Matching the band gap of TaNbIn2O8 (P2) to a target through the biaxial strain in the (010) plane

Using VASP and N12-SX, we sought the biaxial strain in the (010) plane at which the band gap of TaNbIn2O8 (P2) comes to 5.07 eV, with a tolerance of 0.01 eV. All crystal structures had been relaxed with r2SCAN before these calculations. The calculations are limited to -1.5, -0.75, 0, +0.75 and +1.5 %.

Starting at 0 %, we obtain 5.13 eV. Since the value is too high and one run leaves the direction open, we test +1.5 % and get 5.01 eV. A straight line through the last two runs reaches the target near +0.75 %. The nearest available setting, +0.75 %, gives 5.08 eV. The target, 5.07 eV, is met within tolerance, and the search ends.

All runs, in the order made:

```
strain (%)  band gap (eV)
0                    5.13
1.5                  5.01
0.75                 5.08
```